Search across 10 crystals of space group Pm. Target bulk modulus: 70 GPa ± 4 GPa. Each candidate is run with SevenNet-0 in SevenNet.

For each candidate, volume per atom is already known from earlier calculations:

```
candidate	volume per atom (Å³)
HfCo2PdSi4	13.9
Ni6Pt2Si7Ge	13.2
AlGa2As2P	22.7
HfCo2NiSi4	13.3
HfCo2PtSi4	13.9
Ga3InSb2As2	28.3
Ti3Al5Co4	13.5
Ni4Pt2Si5Ge	13.1
ZrHfTi2Si4	16.3
Ni2PdRuSi4	13.3
```

Earlier results on crystals of space group Pm show a trend: where volume per atom is larger, bulk modulus is mostly lower. Candidates are chosen with this in mind.

First candidate: Ni2PdRuSi4. Bulk modulus: 160 GPa. Result too high. Next candidate AlGa2As2P, volume per atom 22.7 Å³, larger than before. Result 68 GPa. This crystal meets the target within tolerance. The search stops here.